At which share of Mg replaced by Cd does the formation energy of Mg3As2 (Pn-3m) reach -0.1750 eV/atom, to within 0.0300 eV/atom? Calculations with LDA in VASP answer the question. The available runs cover 0, 16.7, 50, 83.3 and 100 % and nothing in between.

At 0 %, the first calculation yields -0.4739 eV/atom. The search began at one boundary of the settings, where the value proved too low. Moving to the only side left, it tries 16.7 % and finds -0.3766 eV/atom. A linear estimate based on the last two runs lands at about 51 %, so the next run uses 50 %, the nearest available setting. It gives -0.1921 eV/atom. This result falls inside the tolerance, and the search stops here.